The question was which of 10 crystals of space group I4/mmm that contain copper had a lattice parameter a of 3.1423 Å, within 0.0400 Å. The lattice parameter a was calculated for one candidate at a time with AM05 in SIESTA. For all candidates, the mean atomic mass had already been established. It is listed below.

| candidate | mean atomic mass (u) |
|---|---|
| SrCu2Ge2 | 72 |
| CsLi2CuO2 | 40 |
| Hf2Cu | 140 |
| CaCu2Ge2 | 62 |
| CaCu2S2 | 46 |
| Cu2PbS2 | 80 |
| SrCu2S2 | 56 |
| InCu2 | 81 |
| BaCu2S2 | 66 |
| Al3Cu | 36 |

Earlier results for crystals of space group I4/mmm that contain copper showed that those with a higher mean atomic mass mostly had a smaller lattice parameter a, and this guided the choice of candidates.

Starting with CsLi2CuO2, the lattice parameter a was found to be 4.1938 Å. Since the result was too high, the next candidate was chosen with a higher mean atomic mass. This was Hf2Cu (140 u), which gave 3.1273 Å. This crystal met the target within the tolerance, which concluded the search after two runs.